### Biaxial strain in the (001) plane as a control on the mean nearest-neighbour distance of YSe (rock salt)

At which biaxial strain in the (001) plane does the mean nearest-neighbour distance of YSe (rock salt) come to 2.844 Å, within 0.004 Å? Calculations with PBEsol in GPAW 26.7.0 are used to answer this. Runs are possible at -3, -2, -1 and 0 % only, so the answer has to be one of these settings.

At -3 %, the first run yields 2.757 Å. With the value too low, the choice of the next setting follows from the fact that stretching a crystal usually moves its atoms apart. It is -2 %, with a result of 2.785 Å. Drawing a straight line through the last two results puts the target at about +0.1 %. Of the available settings, 0 % is nearest, and it gives 2.842 Å. This is within the tolerance, and the search ends after three runs.